# Finding a target phonon-limited resistivity at 300 K for Ru (hcp) by varying the pressure

We want to find the pressure at which Ru (hcp) has a phonon-limited resistivity at 300 K of 6.13 μΩ cm, allowing 0.06 μΩ cm either way. Each run is a calculation with PBEsol in the unnamed code. Runs are available at 0, 4, 8, 12 and 16 GPa and at no other settings.

Our starting point is 12 GPa, which gives 5.21 μΩ cm. The value is below the target, but a single run does not show the direction. A second run at 4 GPa gives 5.77 μΩ cm. Drawing a straight line through the last two results, we expect the target near -1.1 GPa. We run at 0 GPa, the closest setting we can use, and get 6.10 μΩ cm. That is within the tolerance, and no further runs are needed.